# Selecting from crystals of space group I-4m2 that contain sulfur by elastic constant C13

We look for a crystal with an elastic constant C13 of 56 GPa within 1 GPa among 8 crystals of space group I-4m2 that contain sulfur. Each candidate gets its own PBEsol calculation in VASP. From earlier calculations we already know the mean nearest-neighbour distance of every candidate. The table collects these values.

| candidate | mean nearest-neighbour distance (Å) |
|---|---|
| KMnAgS2 | 2.6869 |
| Mg3Se2S | 2.5135 |
| Zn3Be2Se4S | 2.3126 |
| Zn4CdSe3S2 | 2.4007 |
| Hg3Te2S | 2.7039 |
| Zn3SeS2 | 2.3467 |
| Mg4CdSe3S2 | 2.5106 |
| ZrHfS4 | 2.5077 |

For crystals of space group I-4m2 that contain sulfur, earlier results link a larger mean nearest-neighbour distance mostly to a lower elastic constant C13. We pick candidates with this in mind.

The first candidate is ZrHfS4, and its elastic constant C13 comes out as 23 GPa.

The value lies below the target, so the next candidate has a smaller mean nearest-neighbour distance: Zn3Be2Se4S at 2.3126 Å, giving 58 GPa.

A straight line through the last two results places the target at a mean nearest-neighbour distance of about 2.3237 Å. Among the remaining candidates, Zn3SeS2 comes nearest, with 2.3467 Å, and gives 61 GPa.

This result for Zn3SeS2 departs from the target despite its mean nearest-neighbour distance, so the rule of thumb has limits. The search goes on. Since the value is too high, we choose Zn4CdSe3S2, with a larger mean nearest-neighbour distance of 2.4007 Å, and obtain 57 GPa.

This meets the target 56 GPa, so this crystal is the one we look for. The search ends after four runs.